We want to find, among 13 crystals of four elements, a crystal with a longitudinal speed of sound of 6.244 km/s, allowing 0.200 km/s either way. The longitudinal speed of sound is calculated one candidate after another with PBEsol in the unnamed code. The table below lists, for each candidate, the volume per atom obtained in earlier calculations.

```
candidate           volume per atom (Å³)
HfTiZn2O6 (R3)                    10.787
Ba3HfSn2O9 (P-3m1)                14.113
BaSr2Ti3O9 (P-3m1)                12.031
Sr2ScNbO6 (P4/mmm)                13.138
HfZn2SnO6 (R3)                    11.437
AlCoNiIr (Pmmm)                   11.986
MgZnCd2Se4 (I-4)                  26.059
Ni7Cu4PdSn4 (Pmmm)                13.129
Ba2TaAlO6 (P4/mmm)                12.694
TiCuAgRu (P4mm)                   14.276
AlGa3Te2S4 (Cm)                   25.125
ZnCdHgSe3 (Imm2)                  26.304
BaInIO2 (Cmcm)                    25.165
```

Earlier results for crystals of four elements show that volume per atom and longitudinal speed of sound mostly move in opposite directions, so that a larger volume per atom tends to go with a smaller value of longitudinal speed of sound. We use this to guide the choice among the candidates.

Beginning with AlGa3Te2S4, we find 3.627 km/s. The value lies below the target, so the next candidate should have a smaller volume per atom. We take Ba3HfSn2O9, with 14.113 Å³, and obtain 6.157 km/s. The result meets the condition, so this is the crystal sought, found after two runs.